## Searching among crystals of space group Pmmm that contain oxygen for a given density

To find a density of 4.6 g/cm³, within 0.1 g/cm³, among 12 crystals of space group Pmmm that contain oxygen, we calculate the density of single candidates in turn, with PET-OMat-S in UPET 0.3.1.

For every candidate the mean atomic mass is known beforehand, and we list it below.

<table>
<tr><th>candidate</th><th>mean atomic mass (u)</th></tr>
<tr><td>SrCaTaVO6</td><td>46</td></tr>
<tr><td>Hf2TiTaO8</td><td>59</td></tr>
<tr><td>TiTaNb2O8</td><td>45</td></tr>
<tr><td>HfTi2WO8</td><td>49</td></tr>
<tr><td>TiNb2VO8</td><td>34</td></tr>
<tr><td>Ba2Hf2SO5</td><td>74</td></tr>
<tr><td>TaNbO4</td><td>56</td></tr>
<tr><td>HfSn3O8</td><td>55</td></tr>
<tr><td>ZrHfSn2O8</td><td>53</td></tr>
<tr><td>BaSrCoNiO5</td><td>47</td></tr>
<tr><td>HfNbV2O8</td><td>42</td></tr>
<tr><td>Ti2NbVO8</td><td>31</td></tr>
</table>

Earlier results for crystals of space group Pmmm that contain oxygen show that those with a higher mean atomic mass mostly have a higher density. We use this to guide the choice.

First we calculate TiTaNb2O8 and find 6.3 g/cm³. This is too high, so we turn to a crystal with a lower mean atomic mass: Ti2NbVO8, whose mean atomic mass is 31 u. It gives 4.6 g/cm³. The search is finished, since this crystal comes close enough to 4.6 g/cm³. It took two runs.